The goal here is to find, among 14 crystals that contain oxygen, a crystal with an elastic constant C33 of 103.3 GPa, within 10.0 GPa. Each candidate is calculated separately with PBE in the unnamed plane-wave code.

The volume per atom of each candidate is known from earlier calculations and is listed below.

\begin{tabular}{lrr}
\hline
candidate & structure & volume per atom (Å³) \\
\hline
Ba2LaSbO6 & R-3 & 16.514 \\
Ti2CdGeO6 & R3 & 12.548 \\
ScAlBi2O6 & P-6m2 & 14.087 \\
Ca4BiPO & I4mm & 24.771 \\
MgZnSi2O6 & R3 & 9.198 \\
GaInO3 & P6\_3/mmc & 11.973 \\
Li2TaSbO6 & R3 & 10.732 \\
TiO2 & rutile & 10.651 \\
ZnCdSn2O6 & R3 & 12.681 \\
SrCaTa2O6 & P4/mmm & 13.205 \\
AlGa2InO6 & R3 & 10.403 \\
ScInO3 & R3c & 12.573 \\
HfSi2SnO8 & I-4m2 & 11.058 \\
GeO2 & P3\_121 & 14.396 \\
\hline
\end{tabular}

The choice of candidate is guided by earlier results for crystals that contain oxygen, in which a larger volume per atom mostly came with a lower elastic constant C33.

We begin with MgZnSi2O6. Its elastic constant C33 comes out as 294.5 GPa.

Too high. The next choice is GeO2, with a larger volume per atom of 14.396 Å³, and it yields 95.1 GPa.

The search ends here, as this crystal matches what we were looking for.